Sought: a crystal among 8 crystals that contain lead with an effective hole mass of 0.485 mₑ, to within 0.040 mₑ. Calculations use GLLB-SC in GPAW, one candidate after another. Before these calculations, all structures had been relaxed with r2SCAN+rVV10. From earlier calculations, the band gap of every candidate is already known.

```
candidate  structure  band gap (eV)
Pb2SeS          P4mm           0.84
ScPbPCl2       P-6m2           2.64
PbTe            Cmcm           1.32
Ge3PbSe4          Pm           1.34
PbS             Cmcm           2.11
SnPbSeS         Amm2           1.29
PbS           P6_3mc           1.07
PbO             Pbcm           3.85
```

Earlier results for crystals that contain lead show that those with a larger band gap mostly have a larger effective hole mass, and this guides the choice.

First up is SnPbSeS, with a result of 0.188 mₑ. Too low, so the search moves to a larger band gap. Ge3PbSe4, at 1.34 eV, gives 0.504 mₑ. Its result matches the target of 0.485 mₑ within the tolerance, and the search stops after two runs.